So we have 11 cadmium-doped crystals to pick from. Target maximum gap near the Fermi level: 3.46 eV, tolerance 0.10 eV. Calculations are PBEsol in VASP, one crystal at a time.

Each candidate has a known distance to the site's neighbours from earlier calculations. They are listed below.

| candidate | crystal structure | defect | mean distance to neighbours (Å) |
|---|---|---|---|
| AlIn5P6 | P-4m2 | Cd-doped, cell of 48 atoms | 2.5339 |
| GaNO4 | I-4 | Cd-doped, cell of 24 atoms | 2.1555 |
| ScSb3Te2Se4 | – | Cd-doped, sheet, cell of 20 atoms | 2.9405 |
| HfZn2SnO6 | R3 | Cd-doped, cell of 40 atoms | 2.1567 |
| Al3AsP2 | Imm2 | Cd-doped, cell of 30 atoms | 2.5490 |
| NaLiTa2O6 | R3 | Cd-doped, cell of 40 atoms | 2.4176 |
| ScZnGaO4 | R3m | Cd-doped, cell of 28 atoms | 2.2759 |
| Na3AgO | Pm-3m | Cd-doped, cell of 35 atoms | 3.3464 |
| GaInP2 | R3m | Cd-doped, cell of 28 atoms | 2.4954 |
| ScInN2 | R-3m | Cd-doped, cell of 28 atoms | 2.3624 |
| GaP | zinc blende | Cd-doped, cell of 32 atoms | 2.4854 |

Earlier results on cadmium-doped crystals tell us something. Distances to the site's neighbours and maximum gaps near the Fermi level mostly move in opposite directions there. A larger distance to the site's neighbours points to a smaller maximum gap near the Fermi level. That guides the search.

Start with Cd-doped ScZnGaO4. It comes out at 2.02 eV. Too low. So next we want a smaller distance to the site's neighbours. That's Cd-doped GaNO4, at 2.1555 Å. It gives 3.70 eV. Put a straight line through the last two results. It puts the target at a distance to the site's neighbours of about 2.1727 Å. Of those left, Cd-doped HfZn2SnO6 comes closest, at 2.1567 Å. It gives 2.51 eV. That was three runs in total. Put the results next to the search rule and we get a window for the distance to the site's neighbours, from 2.1555 Å to 2.1567 Å. None of the untried crystals fits in that window. The nearest value we saw was for Cd-doped GaNO4: 3.70 eV.